### Target band gap for KF (rock salt) through adjustment of the pressure

The target is a band gap of 7.6 eV for KF (rock salt), with a tolerance of 0.1 eV. We vary the pressure and calculate each setting with rSCAN in Quantum ESPRESSO. We took the structures as relaxed with PBEsol and did not relax them again. We can run the calculation at 0, 3, 6 and 9 GPa, and at no other setting.

Our starting point is 0 GPa, which gives 6.9 eV. Because the first run already sat at the end of the range and came out too low, every remaining setting lies on one side of it. We therefore continued with 6 GPa and obtained 7.6 eV. With this result inside the tolerance, the search is complete. It took two runs in total.